## Identification of a crystal of prescribed volume per atom among crystals of space group Cm that contain nitrogen

To find which of 9 crystals of space group Cm that contain nitrogen has a volume per atom of 15.34 Å³ within 0.06 Å³, calculations with PET-OMat-S+D3(BJ) in UPET 0.3.1 were carried out candidate by candidate.

The following table gives the known mean atomic mass of every candidate.

| candidate | mean atomic mass (u) |
|---|---|
| Al2In3N5 | 47 |
| AlB5SbN5 | 23 |
| ScIn3N4 | 56 |
| AlB5AsN5 | 19 |
| Sc2Al2GaInN6 | 34 |
| ScAl2GaIn2N6 | 40 |
| GaAl3N4 | 26 |
| Al2Ga2InN5 | 38 |
| AlB5PN5 | 15 |

Among crystals of space group Cm that contain nitrogen, a higher mean atomic mass has been found in earlier results to go mostly with a larger volume per atom, and the choice of candidates was guided accordingly. For ScAl2GaIn2N6, the first candidate, the calculation gave 12.86 Å³. A crystal with a higher mean atomic mass was needed after this low value, and ScIn3N4, at 56 u, was calculated, giving 15.37 Å³. This crystal was therefore identified as the one sought, after two runs.